### Setting the mean nearest-neighbour distance of ScGe2SbTe5 (P3m1) by varying the biaxial strain in the (0001) plane

At which biaxial strain in the (0001) plane does the mean nearest-neighbour distance of ScGe2SbTe5 (P3m1) come to 2.9300 Å, within 0.0030 Å? This question is answered here with rev-vdW-DF2 calculations in VASP. Only the settings -3, -1.5, 0, +1.5 and +3 % were available for the runs.

The search begins at +1.5 %, where the result is 2.9470 Å. Physics gives a clear hint here: stretching a crystal usually moves its atoms apart. With the value too high, the next setting to try was -1.5 %, and it produced 2.9160 Å.

Drawing a straight line through the last two results, the target would be reached at about -0.1 %. The closest setting available is 0 %, and it gives 2.9315 Å. This value is sufficiently close to the target, and so no further runs were needed.